# Which biaxial strain in the (11-20) plane gives S (P3_121) the wanted band gap

This search sought the biaxial strain in the (11-20) plane giving S (P3_121) a band gap of 1.64 eV, within 0.02 eV. All runs used LDA with ABINIT. Before these calculations, the structures were relaxed with PBE+D3(BJ). Runs were possible only at 0, +0.8, +1.6 and +2.4 %.

A first calculation at 0 % returned 1.69 eV. An initial value above the target, obtained at the limit of the range, left settings on only one side to try. Next was +0.8 %: 1.61 eV. Between 0 % and +0.8 %, adjacent among the available settings, the result passed through 1.64 eV. Neither run was within the tolerance, however. The best was +0.8 % (1.61 eV). Linear interpolation placed the target at roughly +0.50 %.